**Finding the pressure that gives TiPtS4 (P2/m) a chosen mean nearest-neighbour distance**

The aim is to find the pressure at which the mean nearest-neighbour distance of TiPtS4 (P2/m) reaches 2.3988 Å, within 0.0007 Å. Calculations with PBE+D3(BJ) in GPAW answer this. The calculations are available only at the following settings: 0, 1.5, 3 and 4.5 GPa.

The first run, at 0 GPa, gives 2.4088 Å. The last result was too high. The correction follows from the fact that pressure usually brings the atoms closer together. The next run was made at 3 GPa. This gave 2.3991 Å. The result meets the target of 2.3988 Å within the tolerance. No further run is needed, and the search ends after two runs.